Which of 11 crystals that contain germanium has a minimum direct gap of 6.19 eV, within 0.20 eV? To answer this, the minimum direct gap is calculated with HSE06@PBE in GPAW 26.7.0 for one candidate after another. Structural relaxation was done in advance with PBEsol, and these calculations start from the relaxed structures.

The following table gives the mean atomic mass of every candidate. These values are known beforehand.

| candidate | mean atomic mass (u) |
|---|---|
| SiGeO4 (I-4m2) | 27.45 |
| ZnGe2SnN4 (Cm) | 48.17 |
| MgGeN2 (R-3m) | 31.24 |
| HfSiGe4N8 (C2/m) | 43.51 |
| ZrSiGeN4 (I2_12_12_1) | 35.42 |
| Ge3TeSeS (Cm) | 76.09 |
| Li4Cd2SiGeO8 (Pm) | 30.08 |
| Ag2Ge2O3 (R-3m) | 58.43 |
| Ge6Te5S (P1) | 92.15 |
| NaLiTa2Ge2O10 (C2) | 43.57 |
| Ge6Te3Se2S (C2/m) | 84.05 |

For crystals that contain germanium, earlier results indicate that the minimum direct gap is mostly smaller where the mean atomic mass is higher. The choice of candidates follows this trend.

The first candidate is NaLiTa2Ge2O10, and its minimum direct gap comes out at 5.31 eV. That is too low. A candidate with a lower mean atomic mass is needed, so MgGeN2 (31.24 u) comes next and gives 4.11 eV. For MgGeN2, the value moved away from the target rather than toward it. The mean atomic mass is therefore not all that counts, and the search goes on. Since the value is too low, the next choice is SiGeO4, with a lower mean atomic mass of 27.45 u. The result is 6.06 eV. This is the crystal the search was looking for.